## Finding the share of Pb replaced by Zn that gives PbS (rock salt) a chosen mean nearest-neighbour distance

For PbS (rock salt), the goal is a mean nearest-neighbour distance of 2.95 Å, with a tolerance of 0.02 Å. The setting to vary is the share of Pb replaced by Zn, and each run is a PBEsol calculation in Quantum ESPRESSO. The available runs cover 0, 25, 50, 75 and 100 % and nothing in between.

At 75 %, the first calculation yields 2.64 Å.

The value is below the target. One point gives no direction, so we try 50 % next and get 2.75 Å.

A linear estimate based on the last two runs lands at about 5 %, so the next run uses 0 %, the nearest available setting. It gives 2.95 Å.

This lies close enough to the target to end the search.